Searching among films that contain antimony for a given electron affinity

To find which of 9 films that contain antimony has an electron affinity of 3.6 eV within 0.1 eV, candidates are calculated one at a time with HSE03 in VASP 6.6.1. Before these calculations, the structures were relaxed with a different method, r2SCAN.

Earlier calculations provide the band gap for all candidates, shown in the table.

```
candidate,crystal structure,film,band gap (eV)
BSb(110),zinc blende,7.4 Å,0.720
GaIn2Sb3(010),Imm2,6.8 Å,0.455
Ga3Sb2As(100),I-4m2,4.2 Å,1.279
In5Sb3P2(100),Imm2,8.9 Å,1.435
ZnSnSb2(110),I-42d,4.5 Å,0.883
GaIn2SbAs2(100),Imm2,4.3 Å,1.914
Ga5Sb2As2P(11-20),R3m,8.2 Å,1.327
InSb(11-20),wurtzite,6.9 Å,1.101
Al2InSb3(010),Imm2,6.7 Å,0.379
```

The choice is guided by a trend seen in earlier results for films that contain antimony: those with a larger band gap mostly show a smaller electron affinity. For the first candidate, BSb(110), the result is 4.4 eV. To bring the value down, a crystal with a larger band gap is chosen: GaIn2SbAs2(100), at 1.914 eV. It gives 3.4 eV. Since the value is too low, the search turns to a smaller band gap, choosing In5Sb3P2(100) (1.435 eV). It gives 3.7 eV. That matches the target of 3.6 eV, and the search stops with this crystal.